# Which of the bismuth-doped crystals meets a target substitution energy

Calculations with r2SCAN in VASP search 13 bismuth-doped crystals for a substitution energy of 4.857 eV, within 0.300 eV, one candidate at a time. Earlier calculations supply the distance to the site's neighbours for all candidates, and the table below lists them.

| candidate | crystal structure | defect | mean distance to neighbours (Å) |
|---|---|---|---|
| TaNb2CN2 | P3m1 | Bi-doped, cell of 24 atoms | 2.45 |
| HfC | rock salt | Bi-doped, cell of 32 atoms | 2.42 |
| SiC | P6_3mc | Bi-doped, cell of 32 atoms | 2.17 |
| WSnO5 | C2 | Bi-doped, cell of 28 atoms | 2.21 |
| W2B | I4/mcm | Bi-doped, cell of 24 atoms | 2.86 |
| Si7Sn | Amm2 | Bi-doped, cell of 32 atoms | 2.63 |
| Hf4TiC2N3 | R3m | Bi-doped, cell of 30 atoms | 2.44 |
| SiSn2C | P-4m2 | Bi-doped, cell of 32 atoms | 2.54 |
| Hf4CoIr3Sb4 | P-43m | Bi-doped, cell of 24 atoms | 2.98 |
| Ag3AsS4 | P-43m | Bi-doped, cell of 32 atoms | 2.57 |
| NaAlTeS | Pmm2 | Bi-doped, cell of 32 atoms | 2.69 |
| MnAl2O4 | spinel | Bi-doped, cell of 56 atoms | 2.21 |
| Ge3Sn3TeSe5 | P3m1 | Bi-doped, cell of 36 atoms | 3.14 |

Among bismuth-doped crystals, a larger distance to the site's neighbours mostly goes with a lower substitution energy, as earlier results show. The search uses this to pick candidates.

A calculation for Bi-doped Hf4TiC2N3, the first candidate, yields 8.626 eV. To bring the result down, the next candidate is Bi-doped W2B, whose distance to the site's neighbours of 2.86 Å is larger. It gives 5.551 eV. The linear estimate from the two latest results points to a distance to the site's neighbours near 2.95 Å. The closest remaining candidate is Bi-doped Hf4CoIr3Sb4, at 2.98 Å, which yields 1.089 eV. This search ends without success. Judging by the guiding rule and the results to date, the wanted crystal should show a distance to the site's neighbours from 2.86 Å to 2.98 Å. The candidates not yet tried all lie outside that interval. The closest value comes from Bi-doped W2B: 5.551 eV.